Which of 9 crystals of space group C2/m has an effective electron mass of 0.357 mₑ, within 0.060 mₑ? The effective electron mass is calculated for one candidate at a time with r2SCAN in GPAW.

Before choosing, we collect what is already known. Earlier calculations provide the band gap for each candidate:

```
candidate     band gap (eV)
Mg4ZnO5                4.40
ZnPb2O3                2.15
TlAg3Se2               0.66
ZrO2                   4.94
Y4HfTi2SnO14           3.50
NbVO5                  1.35
Zr3Hf2O10              3.99
TlCu7O4                0.79
Sc2Al2InN5             1.92
```

Earlier results for crystals of space group C2/m show that those with a larger band gap mostly have a larger effective electron mass. This rule guides the choice of the next candidate.

1. Candidate 1 is NbVO5, with a calculated effective electron mass of 0.678 mₑ.
2. The result is above the target. The next choice is a crystal with a smaller band gap: TlAg3Se2, at 0.66 eV. It gives 0.321 mₑ.

The value is within the tolerance. This crystal is therefore the one sought, and the search ends after two runs.